We sought the share of S replaced by Se at which the mean nearest-neighbour distance of HfPtTe2S2 (single layer) reaches 2.5871 Å within 0.0040 Å, using PET-OMAD-S calculations in UPET 0.3.1. Calculations are available only at the following settings: 0, 25, 50, 75 and 100 %.

We began at 50 %, which yields 2.5656 Å.

This lies below the target. A second run at 75 %, needed to determine the direction of change, yields 2.5851 Å. With the target of 2.5871 Å reproduced within the tolerance, the search is complete.